I wanted to find the biaxial strain in the (100) plane at which the mean nearest-neighbour distance of Al8Te2Se3S3 (Cm) reaches 2.423 Å, within 0.001 Å, using rev-vdW-DF2 calculations in VASP. My runs are restricted to a fixed set of settings, namely -2.25, -1.5, -0.75 and 0 %.

I started at −1.5 % and obtained 2.430 Å.

So far the result is too high. It is known that stretching a crystal usually moves its atoms apart. On that basis I continued with −2.25 %, which gave 2.423 Å.

The result lies within the tolerance of the target, so no further runs are needed.